## Screening crystals of space group P-3m1 for a target Debye temperature

The search covers 9 crystals of space group P-3m1, and ends when a candidate with a Debye temperature of 213 K, within 20 K, is found. Each PET-MAD-S 1.6 calculation is done in UPET.

Known values of mean atomic mass for the candidates are as follows.

```json
[
  {"candidate": "NaLiNb2O4", "mean atomic mass (u)": 35},
  {"candidate": "Li5AgCl6", "mean atomic mass (u)": 30},
  {"candidate": "CaCd2Sb2", "mean atomic mass (u)": 102},
  {"candidate": "Ti3CN2", "mean atomic mass (u)": 31},
  {"candidate": "MgPb2Se3", "mean atomic mass (u)": 113},
  {"candidate": "Hf2MoN3", "mean atomic mass (u)": 82},
  {"candidate": "Nb2Mo", "mean atomic mass (u)": 94},
  {"candidate": "Pd2Pb3", "mean atomic mass (u)": 167},
  {"candidate": "HfMoN2", "mean atomic mass (u)": 76}
]
```

The choice is guided by earlier results for crystals of space group P-3m1: in these, the Debye temperature is mostly lower where the mean atomic mass is higher.

The first calculation, for Ti3CN2, gives a Debye temperature of 872 K. Since this lies above the target, the next candidate is Pd2Pb3, with a higher mean atomic mass of 167 u. It gives 124 K. As the result is too low, the search moves to a lower mean atomic mass, choosing MgPb2Se3 (113 u). This gives 215 K. This is the crystal that matches 213 K, so the search finishes here.